Among 15 crystals that contain platinum, we looked for a crystal whose maximum zone-centre phonon frequency without LO shift came to 172.5 cm⁻¹, to within 7.0 cm⁻¹, running PBE+D3(BJ) in GPAW for one candidate at a time. Earlier calculations had already given us the volume per atom of all the candidates. They are listed here.

| candidate | structure | volume per atom (Å³) |
|---|---|---|
| ZrPtS4 | P3m1 | 20.328 |
| PtSn2S6 | P-3m1 | 20.786 |
| PtSnS4 | P2/m | 19.982 |
| HfPtSe3S | Cm | 21.754 |
| PtSnS4 | C2/m | 20.076 |
| HfPtSe4 | P-3m1 | 22.412 |
| PtS2 | CdI2 type | 17.209 |
| TiPtS4 | P2/m | 18.164 |
| PtSnSeS3 | P3m1 | 21.124 |
| PtAs2 | I4/mmm | 17.403 |
| PtTe2 | CdI2 type | 23.912 |
| PtSb2 | P-3m1 | 22.906 |
| ZrPtSe4 | P2/m | 22.134 |
| HfPtSe2S2 | Pm | 20.974 |
| PtO2 | CdI2 type | 11.832 |

Among crystals that contain platinum, earlier results showed a larger volume per atom mostly going with a lower maximum zone-centre phonon frequency without LO shift, and that guided which candidate we picked.

The search began with PtSnS4 (P2/m), at 332.1 cm⁻¹.

The value was too high. Next came PtTe2, a crystal with a larger volume per atom (23.912 Å³), and it gave 170.4 cm⁻¹.

So this crystal was the one, and the search ended.